**Target net spin moment per atom in crystals that contain manganese: a candidate search**

For 10 crystals that contain manganese, the aim is to find one with a net spin moment per atom of 0.764 μB (tolerance 0.060 μB). The net spin moment per atom was obtained one candidate at a time, using MS2 in GPAW. Structural relaxation was done separately with PBE, and the relaxed structures were used as input. The following table lists the previously calculated density of states near the Fermi level of each candidate.

| candidate | structure | DOS within 0.2 eV of the Fermi level (states/eV per atom) |
|---|---|---|
| MnAuP | P-62m | 0.6 |
| MnWB8 | P2/m | 0.1 |
| MnP | Pnma | 0.4 |
| MnNiP | P-62m | 0.6 |
| MnCrB8 | P2/m | 0.1 |
| MnNi2Ge | Heusler | 0.6 |
| MnFe | CsCl type | 0.9 |
| MnRh | CsCl type | 0.7 |
| LaMn2Si2 | I4/mmm | 0.6 |
| Mn2AlB2 | Cmmm | 0.4 |

The choice was guided by a trend seen in earlier results for crystals that contain manganese: a higher density of states near the Fermi level mostly comes with a larger net spin moment per atom. For MnWB8, taken as the first candidate, 0.066 μB is obtained. To bring the result up, MnP was tried, having a higher density of states near the Fermi level of 0.4 states/eV per atom. It gives 0.729 μB. The result lies within tolerance, so this is the crystal being searched for.